### Finding a crystal with a given elastic constant C13 among crystals that contain potassium

The goal is an elastic constant C13 of 4.81 GPa, within 0.70 GPa. The candidates are 11 crystals that contain potassium. We compute them one by one using PET-OMat-S+D3(BJ) in UPET 0.3.1.

First, the known values. Earlier calculations give each candidate's volume per atom, as listed here.

| candidate | structure | volume per atom (Å³) |
|---|---|---|
| K3LiCr2O8 | P-3m1 | 14.84 |
| K2CuCl4 | P4/mmm | 28.37 |
| K2NiCl4 | P4/mmm | 27.80 |
| K4PbSeC | R3m | 36.78 |
| KLaBrN | R3m | 24.91 |
| K3Cr2CuO8 | P-3m1 | 14.63 |
| RbKIBr | P4/mmm | 42.43 |
| K4PbCS | R3m | 34.92 |
| K5Sr2As3 | I4/mmm | 34.79 |
| K5PH2 | P4/mmm | 31.84 |
| K3HI2 | P4/mmm | 41.46 |

Earlier results give us a hint for crystals that contain potassium. Those with a larger volume per atom mostly have a lower elastic constant C13. We let this guide the choice. We start with K5Sr2As3. The result is 11.03 GPa. Too high. We move to RbKIBr, whose volume per atom is larger at 42.43 Å³. That gives 3.00 GPa. Draw a straight line through the last two results. It puts the target at a volume per atom of about 40.71 Å³. Of the crystals left, K3HI2 comes nearest, at 41.46 Å³. It gives 1.42 GPa. The result for K3HI2 moved away from the target. That goes against the rule of thumb. So the volume per atom is not all that matters. We fell short. So we pick K4PbSeC, which has a smaller volume per atom of 36.78 Å³. The result is 4.23 GPa. That result falls inside the tolerance. The search ends here with this crystal, after four runs.